Our target is a density of 2.84 g/cm³, with a tolerance of 0.20 g/cm³, somewhere among 14 crystals that contain silicon. We calculate the candidates one by one with PET-OMAD-S in UPET. The table below lists the mean atomic mass of each candidate, which is already known.

| candidate | structure | mean atomic mass (u) |
|---|---|---|
| La2CdSi | Amm2 | 104.6 |
| HfSi | rock salt | 103.3 |
| Ti2Si | Fd-3m | 41.3 |
| MgCd7Si4 | P-43m | 77.0 |
| HfV3Si8 | Amm2 | 46.3 |
| TiW2Si3 | Cm | 83.3 |
| SiGe2Pb | P-4m2 | 95.1 |
| SiGe2C2 | Cm | 39.5 |
| SnGeSiC | P3m1 | 57.9 |
| Si13Sn | R3 | 34.6 |
| TiPtSiGe | Pmn2_1 | 85.9 |
| HfTiSi2 | Pmc2_1 | 70.6 |
| Zr3Si5C8 | P-4 | 31.9 |
| ZrTaSi2 | P2_1/m | 82.1 |

Earlier results for crystals that contain silicon show that those with a higher mean atomic mass mostly have a higher density. This guides which candidate to try next.

First up is ZrTaSi2, with a result of 8.50 g/cm³.

That is too high, so the next candidate has a lower mean atomic mass: Si13Sn, with 34.6 u. It gives 2.75 g/cm³.

This crystal therefore meets the target of 2.84 g/cm³, and the search is complete after two runs.